Which of 13 crystals of space group P3m1 has a transverse speed of sound of 1.2 km/s, within 0.1 km/s? We calculate the transverse speed of sound for one candidate at a time with PBEsol in the unnamed plane-wave code.

For every candidate we already know the mean atomic mass, given in the following table.

| candidate | mean atomic mass (u) |
|---|---|
| Ga6As5P | 68.66 |
| Hg4TeSe3 | 145.86 |
| Mg3Zn2CdO6 | 34.34 |
| ZnCd3Te2Se2 | 101.97 |
| ZrMoN | 67.06 |
| Si7Ge5 | 46.65 |
| AlWC2 | 58.71 |
| AlWMoC | 79.70 |
| TiTa3N2 | 103.12 |
| Hf2NbC2N | 81.32 |
| HfMoN | 96.15 |
| TiMoN | 52.61 |
| AlGaAg2S4 | 55.09 |

Earlier results for crystals of space group P3m1 show that those with a higher mean atomic mass mostly have a lower transverse speed of sound, and we use this to guide the choice. We start with ZrMoN, which gives 3.8 km/s. The value is too high. Hg4TeSe3 has a higher mean atomic mass, namely 145.86 u, so it comes next, giving 1.3 km/s. This crystal meets the target of 1.2 km/s within the tolerance, which ends the search after two runs.